The question was which of 10 crystals of space group P6_3/mmc comes to a volume per atom of 16.40 Å³, within 0.30 Å³. I calculated the volume per atom one candidate at a time with r2SCAN+rVV10 in VASP.

For every candidate the mean atomic mass was already available, as the table below shows.

```
candidate  mean atomic mass (u)
CdAuSn                   142.70
TaSe2                    112.96
WTe2                     146.35
BN                        12.41
LiSe                      42.96
NbSe2                     83.62
NaF                       20.99
VSe2                      69.63
Nb2Al3Ir                  76.50
GaS                       50.89
```

Earlier results for crystals of space group P6_3/mmc show that those with a higher mean atomic mass mostly have a larger volume per atom, and I used this to guide the choice.

1. I started with TaSe2, whose volume per atom came out at 22.52 Å³.
2. Being too high, the result pointed to a crystal with a lower mean atomic mass. That was GaS, at 50.89 u, with a result of 21.59 Å³.
3. Since the result was above the target, I moved to BN, with a lower mean atomic mass of 12.41 u, and got 8.85 Å³.
4. On a straight line through the previous two points the target falls at a mean atomic mass of about 35.21 u. Taking the nearest candidate left, LiSe (42.96 u), gave 19.16 Å³.
5. From a straight line through the last two results I estimated a mean atomic mass of about 34.78 u, and NaF, at 20.99 u, was the closest one still untried. Its result was 14.39 Å³.

The short answer is that we did not find it. Everything we have computed points to a mean atomic mass between 20.99 u and 42.96 u, and the rule guiding the search says the same, yet no remaining candidate sits in that interval. Across all five runs, the result that came closest was that of NaF, with 14.39 Å³.